### The formation energy of crystals that contain copper: a screening for a target value

The search covers 11 crystals that contain copper. The target is a formation energy of -1.87 eV/atom with a tolerance of 0.08 eV/atom, and each candidate is calculated singly with AM05 in SIESTA 5.4.2.

The mean nearest-neighbour distance of every candidate is known from earlier calculations. The following table collects these values.

| candidate | mean nearest-neighbour distance (Å) |
|---|---|
| TiNb2NiCu6 (P4mm) | 2.496 |
| CdCu3O4 (P3m1) | 1.962 |
| Cu2AgTeS3Cl (Cm) | 2.335 |
| NaSc2CuTe4 (P4/mmm) | 2.908 |
| RbLi2CuO2 (I4mm) | 2.061 |
| ScGaCu2O4 (P-3m1) | 1.893 |
| InCuSeS (I2_12_12_1) | 2.387 |
| Mn3CuF8 (P2/m) | 2.019 |
| Cd2CuAuPb2 (F222) | 2.853 |
| CuSbSe2 (P3m1) | 2.490 |
| CuBiTe2 (R3m) | 2.729 |

The choice among candidates rests on a trend seen earlier for crystals that contain copper. There, a higher formation energy mostly accompanies a larger mean nearest-neighbour distance.

TiNb2NiCu6 is calculated first. The result is 0.02 eV/atom. Too high a value calls for a smaller mean nearest-neighbour distance. The candidate ScGaCu2O4, with 1.893 Å, is calculated next and gives -1.87 eV/atom. With this result the sought crystal is found. The search is complete.